For Si3GeO8 (C2), the biaxial strain in the (100) plane that brings the density to 2.925 g/cm³ within 0.010 g/cm³ was sought through calculations with PET-OMat-S+D3(BJ) in UPET. Results can be obtained at -2, -1, 0, +1 and +2 %, and at no other settings.

The calculation at 0 %, the first of the series, gave 2.819 g/cm³. The result up to this point was too low. This, together with the fact that stretching a crystal usually lowers its density, led to -1 % being calculated next, and 2.868 g/cm³ was obtained.

A linear estimate from the last two runs places the target near -2.2 %. The run was made at -2 %, the closest setting available, and gave 2.920 g/cm³. This lies within the tolerance, and the search was ended after three runs.